## Searching among crystals that contain germanium for a chosen band gap

Task: among 11 crystals that contain germanium, locate one whose band gap lies within 0.2 eV of 4.5 eV. Each candidate gets its own r2SCAN+D3(BJ)-ATM calculation in the unnamed plane-wave code.

Earlier calculations supply the mean nearest-neighbour distance of the candidates. They appear in the following table.

\begin{tabular}{lrr}
\hline
candidate & structure & mean nearest-neighbour distance (Å) \\
\hline
Al2SiGeO7 & Cm & 1.6942 \\
ZrHfGe2O8 & Cm & 1.8585 \\
LaTaGe2O8 & I-4m2 & 1.8357 \\
WSiGe & I4mm & 2.6141 \\
Ge3Sn3As8 & R-3m & 2.5570 \\
Ga2SiGeO7 & Cm & 1.7095 \\
Si2GeO6 & C2 & 1.6289 \\
Ge3Sn3N8 & R-3m & 1.9694 \\
SiGe4Sn & P3m1 & 2.4535 \\
Zr3Ge3N8 & Imm2 & 1.9606 \\
In2SiGeO7 & Cm & 1.7522 \\
\hline
\end{tabular}

Earlier results for crystals that contain germanium show that those with a larger mean nearest-neighbour distance mostly have a smaller band gap. This guides the choice of candidates.

Starting candidate WSiGe. Result: 0.0 eV. Too low. We pick LaTaGe2O8 with a smaller mean nearest-neighbour distance of 1.8357 Å and obtain 3.6 eV. We fit a straight line to the last two results and find a mean nearest-neighbour distance of about 1.6411 Å. Among the rest, Si2GeO6 (1.6289 Å) is nearest. It gives 5.6 eV. Linear estimate: a mean nearest-neighbour distance of about 1.7426 Å. Nearest remaining candidate: In2SiGeO7 (1.7522 Å). Result: 3.2 eV. A straight line through the last two results puts the target at a mean nearest-neighbour distance of about 1.6854 Å. Of the candidates left, Al2SiGeO7 comes nearest (1.6942 Å) and gives 4.6 eV. This crystal fits 4.5 eV, so the search closes after five runs.